The task was to find the pressure that brought the change in volume per atom of ZrSi2O6 (C222) to -6.188 %, within 0.200 %. Calculations were done with PET-OMAD-S in UPET. Only the settings 1.5, 3, 4.5 and 6 GPa were accessible to the calculations.

At 3 GPa, the first result was -3.023 %. The value was above the target, and the direction was not yet known, so we tried 4.5 GPa next. This gave -4.555 %.

From a straight line through the last two points, the target lay at about 6.1 GPa. The run at 6 GPa, the nearest setting, gave -6.161 %. That result lay close enough to the target of -6.188 %, so no further runs were made.